**Finding a crystal with a given band gap among crystals that contain boron**

Here we search for a band gap of 5.1 eV, within 0.2 eV, among 10 crystals that contain boron. Candidates are calculated one at a time with LDA in Quantum ESPRESSO 7.5. The crystal structures had been relaxed with PBEsol before these calculations. We already know the mean atomic mass of all candidates. They are listed below.

| candidate | structure | mean atomic mass (u) |
|---|---|---|
| In2B4P3N3 | Cm | 34 |
| BPO4 | P1 | 18 |
| BPO4 | C2 | 18 |
| AlBN2 | P3m1 | 16 |
| B4PN3 | P3m1 | 15 |
| Al3BSb2As2 | Pmm2 | 61 |
| BN | wurtzite | 12 |
| Sc6TlSnB2 | Fm-3m | 61 |
| GePbB2O6 | R-3 | 40 |
| B3AsPN | Cm | 25 |

Earlier results tell us something useful here: among crystals that contain boron, the band gap is mostly smaller when the mean atomic mass is higher. The choice of candidates follows this trend.

Starting with BPO4 (C2), we get a band gap of 3.8 eV.

The result is below the target. We therefore pick a crystal with a lower mean atomic mass, BN (12 u), and get 5.0 eV.

That is close enough to the target of 5.1 eV, so the search ends with this crystal after two runs.